Among 13 crystals that contain aluminium, we looked for a crystal whose Debye temperature came to 342.72 K, to within 5.00 K, running SevenNet-0 in SevenNet for one candidate at a time.

The table below gave the volume per atom for every candidate, taken from earlier calculations.

| candidate | volume per atom (Å³) |
|---|---|
| Al3Co2CuRu2 (P2/m) | 12.75 |
| NbMnAlCo (F-43m) | 13.39 |
| SrLaTiAlO6 (F-43m) | 11.64 |
| GaAlAs2 (I-42d) | 23.65 |
| LuScAl2S6 (P2_1/c) | 20.22 |
| Al4Ni3Ru (P4/mmm) | 12.46 |
| NbAlCo2 (P4/mmm) | 13.11 |
| Al5GaAs3P3 (P31m) | 22.20 |
| AlCuO2 (P3m1) | 11.30 |
| Al5Co2Rh3 (C2/m) | 12.92 |
| AlGaW2S8 (Cm) | 20.07 |
| Al3CoNiRu (P4mm) | 12.47 |
| AlGa3Cd2S8 (C2) | 23.59 |

Earlier results for crystals that contain aluminium showed that those with a larger volume per atom mostly had a lower Debye temperature. We used that to guide the choice.

We started with GaAlAs2, which gave 304.99 K. Since the result was below the target, we moved to a smaller volume per atom and took LuScAl2S6 (20.22 Å³), which gave 340.05 K. That matched 342.72 K, which made this the crystal we had been after.